## Finding the strain along [110] under uniaxial stress at which SiO2 (rutile) reached a chosen band gap

For SiO2 (rutile), the strain along [110] under uniaxial stress was varied to bring the band gap to 5.236 eV, within 0.020 eV. Each run was a PBEsol calculation in Quantum ESPRESSO. Because runs were possible at -2, -1, 0, +1 and +2 % only, the search was restricted to this set of settings.

The first run, at 0 %, gave 5.372 eV. The value was above the target. Since one run could not show the direction, a second run was made at +2 %, which gave 5.189 eV. The results at 0 % and +2 % were on either side of the target, so a run was made at +1 % in between. It gave 5.280 eV. The search ended without a suitable setting. The target of 5.236 eV lay between the results for +1 % and +2 %, which are neighbouring settings, but neither result was within the tolerance. The closer one was +1 %, with 5.280 eV, and a straight line between the two results reached the target at about +1.5 %.